At which biaxial strain in the (0001) plane does the in-plane stress of Ga2TeSe (P3m1) come to 0.70 GPa, within 0.20 GPa? This is determined here by calculations with PET-OMat-S+D3(BJ), carried out in UPET 0.3.1. Only the settings -1.6, -0.8, +0.8 and +1.6 % were available for the runs.

The first run, at -1.6 %, gives -1.62 GPa. At this point the result is too low. It is known that more stretching needs more tensile stress. This points the search toward -0.8 %, where the value is -0.78 GPa. A linear estimate from the last two results places the target near +0.61 %, so the next run is at +0.8 %, the closest available setting. It yields 0.74 GPa. That value is close enough to the target of 0.70 GPa, and no further runs are needed.